Among 9 sheets that contain selenium, one with a band gap of 0.663 eV, within 0.030 eV, is to be found. Candidates are calculated one by one with RPBE+D3 in GPAW 26.7.0. We start from known values. The mean nearest-neighbour distance of each candidate has been calculated before, and the table shows the results.

| candidate | form | mean nearest-neighbour distance (Å) |
|---|---|---|
| SnSe2 | 3 layers | 2.75 |
| GeSnSe2S2 | single layer | 2.54 |
| GeSeS | single layer | 2.50 |
| InSbTe2Se | single layer | 2.95 |
| Ge3SnSe4S4 | single layer | 2.53 |
| Bi2Te2Se | single layer | 3.04 |
| SnSeS | single layer | 2.66 |
| GeSn3Se4S4 | single layer | 2.58 |
| SbAsTe2Se | single layer | 2.90 |

Among sheets that contain selenium, a larger mean nearest-neighbour distance mostly goes with a larger band gap, according to earlier results. This helps us choose the next candidate.

A calculation for Bi2Te2Se comes first and yields 1.103 eV.

We are above the target, so we move to SnSe2, with a smaller mean nearest-neighbour distance of 2.75 Å. Its result is 0.664 eV.

The result fits the target of 0.663 eV, so this is the crystal we wanted. In all, the search took two runs.